We want to find the biaxial strain in the (001) plane at which the density of SiS2 (Ibam) reaches 2.122 g/cm³, within 0.005 g/cm³. To answer this, we run calculations with SevenNet-0+D3(BJ) in SevenNet 0.13.0. The calculations are possible at 0, +0.8, +1.6 and +2.4 % and at no other setting.

At +1.6 %, our first run yields 2.089 g/cm³.

The current value is too low, and stretching a crystal usually lowers its density. The next setting is therefore +0.8 %. It returns 2.121 g/cm³.

This lies within the tolerance of the target, so the search ends after two runs.